We look for the strain along [001] under uniaxial stress that brings the mean nearest-neighbour distance of Si8Ge3C5 (Cm) to 1.983 Å, allowing a tolerance of 0.001 Å. The calculations use PBEsol in VASP 6.6.1. Calculations are available only at -2.4, -1.2, 0, +1.2 and +2.4 %, so the answer has to be one of these settings.

Starting at 0 %, we find 1.985 Å. The value so far is too high. Since stretching a crystal usually moves its atoms apart, the next setting to try is -2.4 %, which gives 1.981 Å. A linear estimate based on the last two results gives about -1.2 %. The closest setting available is -1.2 %, and there the result is 1.983 Å. We have thus reached 1.983 Å within the tolerance, and the search finishes here.

All of the calculations mentioned so far appear below, listed in the order in which they were run.

| strain (%) | mean nearest-neighbour distance (Å) |
|---|---|
| 0 | 1.985 |
| -2.4 | 1.981 |
| -1.2 | 1.983 |